To find at which share of Se replaced by S the bulk modulus of CdSe (zinc blende) comes to 56.3 GPa, within 0.4 GPa, we ran calculations with PBE+D3 in CP2K. Only the settings 0, 25, 50, 75 and 100 % can be used for the calculations.

The search begins at 100 %. The result is 59.9 GPa. The starting setting sat at the edge of what is available, and the value it produced is too high. That leaves only settings on one side. Running 75 % next gives 57.2 GPa.

The direction was right, but the step was not large enough. A run further on, at 25 %, gives 52.5 GPa. The target lies between the results at 25 % and 75 %, so the next run is at 50 %, between them. It gives 55.1 GPa. Since 50 % and 75 % are adjacent settings and their results enclose 56.3 GPa without meeting the tolerance, no setting satisfies the search. The nearest result, 57.2 GPa, belongs to 75 %. Linear interpolation between the two results suggests about 64 % for 56.3 GPa.